Pressure as a means of setting the mean nearest-neighbour distance of MgZnGeSb2 (P-6m2)

Using VASP 6.6.1 with PBEsol, we determine the pressure at which the mean nearest-neighbour distance of MgZnGeSb2 (P-6m2) comes to 2.6498 Å, allowing a tolerance of 0.0010 Å. Runs are limited to 0, 0.5, 1 and 1.5 GPa, and no intermediate settings are available.

A first calculation is made at 0.5 GPa and gives 2.6417 Å. So far the value is too low. It is known that pressure usually brings the atoms closer together. The search therefore moves to 0 GPa, which gives 2.6503 Å. This lies within the tolerance, and the search is complete after two runs in total.